Mo4SeS7 (P3m1): finding the pressure that gives a chosen lattice parameter a

This search looks for the pressure that brings the lattice parameter a of Mo4SeS7 (P3m1) to 3.1457 Å, with a tolerance of 0.0020 Å, using PBE+D3(BJ) calculations run in VASP. The calculations are restricted to the following settings: 0, 1, 2, 3 and 4 GPa.

The first run, at 0 GPa, gives 3.1634 Å. With the value too high, the choice of the next setting follows from the fact that pressure usually shortens the lattice parameters. Accordingly, 1 GPa is tried next, and it yields 3.1541 Å. Drawing a straight line through the two most recent points gives roughly 1.9 GPa for the target. The closest setting we can use is 2 GPa, and it yields 3.1454 Å. Since this matches the target of 3.1457 Å within the tolerance, no further runs are needed.